This section finds the biaxial strain in the (0001) plane at which the density of WS2 (P6_3/mmc) comes to 7.2 g/cm³, within 0.1 g/cm³, using calculations with rVV10 in the unnamed code. Calculations are available only at -1.5, 0, +1.5 and +3 %.

The calculation at 0 %, the first in the series, gives 7.4 g/cm³. So far the value is too high. It is known that stretching a crystal usually lowers its density, and this points to +1.5 % as the next setting. The calculation there gives 7.2 g/cm³. The target is reached within the tolerance, and the search finishes here.